# Finding the right share of Te replaced by Se for the volume per atom of ScTe (P6_3/mmc)

The question was at which share of Te replaced by Se the volume per atom of ScTe (P6_3/mmc) reaches 22.363 Å³, to within 0.300 Å³. I've tried to answer it with PET-MAD-S 1.6 calculations in UPET 0.3.1. The calculations can only be run at 0, 25, 62.5, 87.5 and 100 %.

I started at 100 %, which gave 20.335 Å³. The opening run took the setting at one limit of the range and fell short. Every remaining candidate therefore lay on one side, and 87.5 % came next, giving 21.005 Å³. Fitting a straight line to the last two runs points to about 62 %. The run at 62.5 %, as close to that as the settings allow, gave 22.271 Å³. That falls within the tolerance, so no further runs were needed.